**Screening crystals of space group P-4m2 that contain cobalt by maximum atomic spin moment**

The aim is to find which of 12 crystals of space group P-4m2 that contain cobalt has a maximum atomic spin moment of 3.55 μB to within 0.10 μB. Candidates are taken one at a time and calculated with PBE in VASP 6.6.1.

The candidates and their mean nearest-neighbour distance, as known from earlier calculations, are these:

```
candidate     mean nearest-neighbour distance (Å)
CdCo3O4                                      1.99
VMnFe2Co2Si2                                 2.42
CdCoTe2                                      2.64
FeCoNi3Pt3                                   2.60
La2MnCoSn2                                   2.86
Nb2Co8CuMo                                   2.47
MnFe3CoNi3                                   2.49
Co2PCl                                       2.22
Mn3Co3Pt2                                    2.60
HoGa3Cd2Co                                   2.72
Li2TiCoAs2                                   2.56
Hf2CoNi3Si4                                  2.39
```

Among crystals of space group P-4m2 that contain cobalt, a larger mean nearest-neighbour distance mostly goes with a larger maximum atomic spin moment, according to earlier results. This guided which candidate to try next.

1. First we calculate CdCo3O4 and obtain 2.49 μB.
2. Since the value is too low, the next choice is Co2PCl, with a larger mean nearest-neighbour distance of 2.22 Å. Its result is 0.89 μB.
3. With Co2PCl the value went the wrong way, contrary to the rule of thumb. This shows that the mean nearest-neighbour distance alone does not decide the result, and the search goes on. To bring the value up, we take HoGa3Cd2Co, which has a larger mean nearest-neighbour distance (2.72 Å). This gives 3.58 μB.

This is the crystal we were looking for, so the search ends here.